Here the candidates are 10 crystals of three elements, and the target is a band gap of 5.328 eV within 0.100 eV. We compute it with TPSSh in VASP 6.6.1 for one crystal at a time. The crystal structures had been relaxed with HSE06 before these calculations. The mean atomic mass is already known for every candidate and is listed below.

```
candidate          mean atomic mass (u)
AlAgO2 (P6_3/mmc)                  41.7
AuIrS2 (R-3m)                     113.3
SrZrO3 (I4/mcm)                    45.4
GaAgO2 (P6_3/mmc)                  52.4
K5Li3O4 (P-43m)                    23.4
AuIrSe2 (R-3m)                    136.8
ZrZnO3 (I4/mcm)                    40.9
K3SbO4 (P-43n)                     37.9
Si2SnO6 (C222)                     30.1
SiC2N4 (Pn-3m)                     15.4
```

Earlier results for crystals of three elements show that those with a higher mean atomic mass mostly have a smaller band gap. We use this to decide which candidate to try next. The first candidate is AuIrSe2, and its band gap comes out as 1.351 eV. As the value falls short of the target, the next candidate is chosen with a lower mean atomic mass. This is Si2SnO6 (30.1 u), which yields 4.718 eV. The result is below target, so SiC2N4, with a lower mean atomic mass of 15.4 u, is next. It gives 5.281 eV. This is the crystal that meets the target of 5.328 eV, so the search is complete.